In this section I look among 9 crystals that contain germanium for one whose band gap is 3.7 eV, to within 0.2 eV. Each candidate was calculated in turn with RPBE, using GPAW. The atomic positions and cell shapes are those obtained by an earlier relaxation with PBE. The candidates and their known mean atomic masses are as follows.

```
candidate            mean atomic mass (u)
V4GeS8 (F-43m)                       41.0
Li2Al2SiGe3O12 (P1)                  25.3
NiPdSiGe (Pmn2_1)                    66.5
Ge2SnTe2S (P3m1)                     91.9
Si8GeSn6C (Cm)                       63.8
SiGe2 (P3m1)                         57.8
SiGeN2O (P2_1)                       28.9
Si3GeO8 (C2)                         23.7
Zn2AuPtGe2 (R-3m)                   111.3
```

In earlier results for crystals that contain germanium, the mean atomic mass and the band gap have mostly moved in opposite directions, a higher mean atomic mass going with a smaller band gap. I follow this trend in picking the next candidate.

I began with Si8GeSn6C, for which the band gap comes out as 0.0 eV.

As the value is too low, I went on to Si3GeO8, whose mean atomic mass of 23.7 u is lower. The calculation gives 4.8 eV.

The straight line through the previous two points meets the target at a mean atomic mass near 32.9 u. I chose SiGeN2O, at 28.9 u, as the nearest remaining candidate and found 3.7 eV.

This crystal is the one sought, and three runs were enough to find it.